Goal: find which of 8 crystals that contain vanadium has a maximum zone-centre phonon frequency without LO shift of 681.17 cm⁻¹, within 20.00 cm⁻¹. We calculate the maximum zone-centre phonon frequency without LO shift one candidate at a time with PBE in CP2K 2026.2.

Earlier calculations supply the volume per atom of the candidates. They appear in the following table.

```
candidate  structure  volume per atom (Å³)
VSi             Cmmm                13.012
VN         rock salt                 8.776
V2C        CdI2 type                10.893
TiVGe4          F222                15.695
VAlOs2       Heusler                13.620
Sr2VGaO6       Fm-3m                11.897
VN         NiAs type                 8.703
VGaC2            R3m                12.234
```

The choice follows a trend from earlier results: in crystals that contain vanadium, the volume per atom and maximum zone-centre phonon frequency without LO shift mostly move in opposite directions, so a larger volume per atom points to a lower maximum zone-centre phonon frequency without LO shift.

1. Starting candidate VAlOs2. Result: 346.02 cm⁻¹.
2. That is too low, so we move to a crystal with a smaller volume per atom: VN (rock salt), at 8.776 Å³. It gives 361.41 cm⁻¹.
3. Since the value is too low, we try VN (NiAs type), which has a smaller volume per atom (8.703 Å³). Result: 695.15 cm⁻¹.

That settles it. This crystal is the one sought, found after three runs.